At which biaxial strain in its plane does the mean nearest-neighbour distance of HfSnTe2Se2 (single layer) reach 2.7644 Å, within 0.0009 Å? This was determined by MACE-MPA-0 calculations in MACE. Only the following settings can be computed: -1, -0.5, 0, +0.5 and +1 %.

Starting at 0 %, the calculation returns 2.7626 Å. So far the value is too low. It is known that stretching a crystal usually moves its atoms apart. The search therefore continues with +1 %, and the result is 2.7712 Å. The next setting, +0.5 %, lies between 0 % and +1 %, whose results straddle the target. It gives 2.7669 Å. Between the adjacent settings 0 % and +0.5 %, the results bracket the target of 2.7644 Å, yet both lie outside the tolerance. The best available choice is therefore 0 %, which gives 2.7626 Å. By linear interpolation, the target corresponds to about +0.21 %.